The defect formation energy of point defects in crystals that contain scandium: a search for a target value

The question is this. Which of 9 point defects in crystals that contain scandium has a defect formation energy of 3.9 eV, within 0.3 eV? The defect formation energy is calculated for one candidate at a time, with PBEsol in the unnamed code.

We begin with known results. Earlier calculations provide the outward shift of the neighbours of each candidate, as listed below.

| candidate | crystal structure | defect | mean outward shift of neighbours (Å) |
|---|---|---|---|
| Sc3AlN4 | C2/m | N vacancy (next to 1 Al and 5 Sc), cell of 31 atoms | 0.08 |
| ScAl2GaN4 | Pm | N vacancy (next to 1 Al, 1 Ga and 2 Sc), +3% biaxial strain in the (010) plane, cell of 31 atoms | −0.06 |
| ScAlN2 | C2/m | Al vacancy (site 2 of 2), cell of 23 atoms | 0.15 |
| ScGaCu2O4 | P-3m1 | Ga vacancy, cell of 31 atoms | 0.18 |
| Sc3AuRu2 | P4/mmm | Au-on-Ru antisite, cell of 24 atoms | 0.06 |
| Sc6GaTe2 | P-62m | Sc vacancy (12-fold site), cell of 26 atoms | −0.14 |
| Sc2InN3 | P-3m1 | N vacancy (next to 3 In and 3 Sc), cell of 23 atoms | 0.03 |
| Sc3TiN4 | Pm-3m | Ti vacancy, cell of 31 atoms | 0.21 |
| Ba2ScPbO6 | Fm-3m | Sc-on-Ba antisite, cell of 30 atoms | −0.08 |

Earlier results for point defects in crystals that contain scandium show a pattern. Those with a larger outward shift of the neighbours mostly have a higher defect formation energy. This guides the choice of candidates. The first candidate is the Sc vacancy in Sc6GaTe2. Its defect formation energy comes out as 1.5 eV. This is too low. The next candidate should have a larger outward shift of the neighbours. We take the N vacancy in ScAl2GaN4, with an outward shift of the neighbours of −0.06 Å. It gives 3.7 eV. With this result the target is met. The search ends here.